## Pressure as a control on the lattice parameter c of MgTiO3 (P4mm)

The aim here is to find the pressure at which MgTiO3 (P4mm) attains a lattice parameter c of 4.29 Å, to within 0.02 Å. The lattice parameter c is computed with PET-OMAD-S in UPET. It should be kept in mind that the calculations were restricted to 0, 5, 10 and 15 GPa.

The first run, at 0 GPa, gives 4.47 Å.

The current value is too high, and the physics offers a clear guide here: pressure usually shortens the lattice parameters. Following this, the search turns to 10 GPa, where the value is 4.12 Å.

From a linear estimate based on the last two runs, the target should lie near 5.1 GPa. A run at the nearest available setting, 5 GPa, gives 4.29 Å.

That result is close enough to the target, so no further runs are needed. In total the search took three runs.